The target is a maximum zone-centre phonon frequency without LO shift of 729 cm⁻¹ for BaSrTi2O6 (P4/mmm), to within 4 cm⁻¹. Runs with PBE in VASP at different values of the strain along [001] under uniaxial stress are used to locate it. The available settings for this search are -1.5, -0.75, 0, +0.75 and +1.5 %, so the answer has to be taken from these alone.

A first calculation at 0 % gives a value of 685 cm⁻¹. The value is below the target. Since one run alone does not indicate the direction, we try +1.5 %, which gives 646 cm⁻¹. Based on a linear estimate through the last two runs, the target should lie at about -1.69 %. At -1.5 %, the nearest available setting, the result is 727 cm⁻¹. The search is therefore complete after three runs.